For SrRuO3 (Imma), which biaxial strain in the (001) plane gives a strain normal to the plane of 2.29 % within 0.30 %? Calculations with CHGNet 0.3.0 in the chgnet package decide. The admissible settings are -3, -1.5, +1.5 and +3 %, and no others.

Run 1 (-1.5 %): 1.59 %.

It is known that a crystal that is stretched in a plane usually gets thinner across it. With the value too low, the search moves to -3 %, which gives 3.23 %.

Search ended without a match. Adjacent settings -3 % and -1.5 % bracket 2.29 %, yet neither is within the tolerance. The nearer result is that of -1.5 %, 1.59 %. By linear interpolation, the target would be reached at about -2.1 %.